This section determines, by PBE calculations in GPAW, the pressure for which the mean nearest-neighbour distance of LaSe (rock salt) is 2.979 Å, within 0.004 Å. The admissible settings for a run are limited to 0, 1.5, 3 and 6 GPa.

The initial run is made at 0 GPa and gives 3.052 Å.
At this stage the result was too high. It is known that pressure usually brings the atoms closer together. Accordingly, the search moved to 3 GPa, where the calculated value was 3.012 Å.
The straight line through the two most recent points crosses the target at about 5.5 GPa. A run at 6 GPa, the nearest available setting, gives 2.978 Å.
As this is within the tolerance of the target value, no further runs were made. The search required three runs.